You vary the thickness of a film with (110) faces for AlN (zinc blende) until its electron affinity comes to 3.237 eV within 0.030 eV. The calculations run in GPAW 26.7.0 with HSE06@PBE. The structures come from an earlier relaxation with PBEsol, not with the method used here. Only the settings 4.6, 6.2, 7.7 and 9.3 Å are available for runs.

You start at 6.2 Å and obtain 2.922 eV. Too low, and with only one point you cannot tell the direction. The next run, at 4.6 Å, gives 3.239 eV. That meets the target within the tolerance. The search ends here, after two runs.